Which of 8 films that contain tellurium has an ionisation energy of 4.526 eV, within 0.040 eV? The ionisation energy is calculated with PBEsol in VASP 6.6.1, one candidate at a time.

Table: mean nearest-neighbour distance of each candidate, from earlier calculations.

```
candidate         crystal structure                    film  mean nearest-neighbour distance (Å)
Cd3Te2S(10-10)                    –  12 Å, S at the surface                                2.639
SnPbTeSe(100)                P4/nmm                   8.8 Å                                2.897
Cd5HgTe3Se3(010)                 Cm                   6.7 Å                                2.647
CdHg2Te3(010)                  Imm2                  20.7 Å                                2.793
LiSbTe2(10-10)                P-3m1                  11.1 Å                                2.894
Hg3Te2Se(100)                 I-4m2                   4.5 Å                                2.673
ZnCd2Te3(010)                  Imm2                   6.7 Å                                2.683
Mg3HgTe3S(11-20)               P3m1                   4.5 Å                                2.596
```

Among films that contain tellurium, a larger mean nearest-neighbour distance has mostly gone with a lower ionisation energy in earlier results, and the search uses this.

First run: CdHg2Te3(010), giving 4.997 eV.

Too high, so next comes a crystal with a larger mean nearest-neighbour distance: SnPbTeSe(100), at 2.897 Å. It gives 4.383 eV.

A straight line through the last two results puts the target at a mean nearest-neighbour distance of about 2.873 Å. Nearest among the rest is LiSbTe2(10-10) (2.894 Å), which gives 4.978 eV.

After three runs, the search ends without a match. The results so far and the search rule place the wanted mean nearest-neighbour distance between 2.894 Å and 2.897 Å, but none of the untried candidates falls in that range. The closest result was that of SnPbTeSe(100), at 4.383 eV.